### Setting the mean nearest-neighbour distance of Ba2TiSnO6 (P4/mmm) through the choice of biaxial strain in the (001) plane

At which biaxial strain in the (001) plane does the mean nearest-neighbour distance of Ba2TiSnO6 (P4/mmm) come to 2.1788 Å, within 0.0007 Å? This is determined with rigid-ion Morse in LAMMPS 22 Jul 2025. Calculations are available only at -1, 0, +1 and +2 %.

We start at 0 %, which gives 2.1726 Å.

The value so far is too low. Since stretching a crystal usually moves its atoms apart, the next setting is +1 %, which gives 2.1774 Å.

Right direction, but not far enough. The next run, at +2 %, gives 2.1810 Å.

Between the neighbouring settings +1 % and +2 % the result passes the target of 2.1788 Å, yet neither run is within tolerance. The nearest result is 2.1774 Å, from +1 %. Interpolating linearly gives about +1.4 % for the target.